Searching crystals of two elements for a chosen c-axis Drude plasma energy

Here the question is which of 10 crystals of two elements reaches a c-axis Drude plasma energy of 7.24 eV, within 0.20 eV. The candidates are calculated with PBE in GPAW, one at a time. We begin with what is already known. Earlier calculations provide the Fermi velocity for every candidate, and these values are collected here.

```
candidate	mean Fermi velocity (×10⁵ m/s)
CoIr (R-3m)	3.83
ZrGa3 (I4/mmm)	7.18
IrTe2 (CdI2 type)	5.24
IrMo (R-3m)	6.19
TiAl (P4/mmm)	3.64
W2Mo (I4/mmm)	6.96
RhIr (P4/mmm)	5.84
TaAs2 (I4/mmm)	8.67
Re2W (I4/mmm)	6.39
NbGa3 (I4/mmm)	3.33
```

Among crystals of two elements, earlier results show a general pattern: where the Fermi velocity is higher, the c-axis Drude plasma energy is mostly higher as well. This helps guide the search.

The first candidate is W2Mo, with a c-axis Drude plasma energy of 7.52 eV. Too high. Re2W, with a lower Fermi velocity of 6.39 ×10⁵ m/s, comes next. It yields 8.48 eV. The rule of thumb does not hold for Re2W, whose result lies further from the target. Clearly more than the Fermi velocity counts here, and we continue. As the value is above the target, IrTe2 is chosen next for its lower Fermi velocity of 5.24 ×10⁵ m/s, and it gives 3.71 eV. Joining the last two results with a straight line points to a Fermi velocity near 6.09 ×10⁵ m/s. The closest remaining candidate is IrMo, at 6.19 ×10⁵ m/s, which yields 7.27 eV. Since the result lies within the tolerance of the target, this is the crystal we were searching for.